# Debye temperature of CdSe (zinc blende) as a function of share of Se replaced by S

For CdSe (zinc blende), the Debye temperature should be 209.97 K, within 2.00 K. Which share of Se replaced by S gives this? PBE+D4 calculations in CP2K are used to find out. The available settings are 0, 25, 50, 75 and 100 %, and no others.

The first run is at 75 %. It gives 196.17 K. Too low. One point cannot show the direction. We try 25 % and get 179.45 K.

That step went the wrong way. A run at 100 %, on the other side, gives 210.73 K. This meets the target 209.97 K. No further runs are needed.

All runs described above are listed here in order.

```
share replaced (%)	elastic Debye temperature (K)
75	196.17
25	179.45
100	210.73
```